Using UPET 0.3.1 with PET-OMat-S, we locate the strain along [010] under uniaxial stress at which CoRu3 (Imm2) reaches a transverse strain of 0.926 % to within 0.080 %. The available settings are limited to -3, -1.5, +1.5 and +3 %.

The first run, at +3 %, gives −0.655 %. We know that a crystal that is stretched in one direction usually shrinks across it. As the present value is too low, the search continues with +1.5 % and obtains −0.361 %.

The value moves toward the target but does not reach it. We go further, to −3 %, and obtain 0.883 %. The search therefore ends after three runs, since the result falls within the tolerance.